The aim is to set the biaxial strain in the (001) plane so that V6CN5 (P2/m) reaches a volume per atom of 8.690 Å³, to within 0.010 Å³. Calculations with PBEsol in Quantum ESPRESSO are used for this. The available settings are -1, 0, +1 and +2 %. No others can be run.

To begin, we take 0 %. This yields 8.498 Å³.

So far the value is too low. Since stretching a crystal usually gives it more volume, the search moves to +2 %. The result is 8.693 Å³.

This is within the tolerance, so the search ends.